The transverse speed of sound of GaSb (zinc blende) should reach 2.153 km/s within 0.020 km/s. The share of Ga replaced by Al is varied to find the point. Method: PET-OMAD-S, program: UPET 0.3.1. The available settings are 0, 25, 50, 75 and 100 %. No others can be run.

First setting 75 %. The value comes out as 2.503 km/s. The value lies above the target. A second run at 50 % should show the direction. It gives 2.385 km/s. Drawing a straight line through the two latest runs points to about 1 %. So the next run is at 0 %, which gives 2.161 km/s. This is close enough. The search is complete after three runs.

The table below gives every run described above, in order.

```
share replaced (%)  transverse speed of sound (km/s)
75                                             2.503
50                                             2.385
0                                              2.161
```